Selecting from crystals that contain oxygen by Debye temperature

The question is which of 11 crystals that contain oxygen has a Debye temperature of 396 K, within 10 K. The Debye temperature is calculated for one candidate at a time with SevenNet-0 in SevenNet.

For each candidate, the volume per atom has already been calculated. The values are as follows.

```
candidate   structure  volume per atom (Å³)
LuAlGa2O6          R3                  10.5
YAlIn2O6           R3                  12.5
NaSn2HO5           Cm                  13.7
GaInO3            R3c                  11.5
Cs3KP2O6F2     Pmn2_1                  20.8
CaNb2O6         Fm-3m                  14.1
Al4SnO8          C2/m                  10.9
Mg4SiSnO8        C2/m                  11.0
Ba2ZrTaO6       Fm-3m                  14.8
TiSnSO2        P4/mmm                  15.0
YAlO3             R3m                  12.1
```

The choice of the next candidate is guided by earlier results for crystals that contain oxygen, in which a larger volume per atom is mostly accompanied by a lower Debye temperature.

1. The first candidate is YAlO3, with a calculated Debye temperature of 567 K.
2. As the value is too high, a candidate with a larger volume per atom is selected, namely TiSnSO2, with 15.0 Å³. Its result is 473 K.
3. Since the value exceeds the target, the next candidate should have a larger volume per atom. The calculation for Cs3KP2O6F2, whose volume per atom is 20.8 Å³, gives 197 K.

The search was closed after three runs. The range in which the sought volume per atom should lie, 15.0 Å³ to 20.8 Å³, was inferred from the accumulated results and the guiding rule. No untried candidate falls within it. The closest result was 473 K, obtained for TiSnSO2.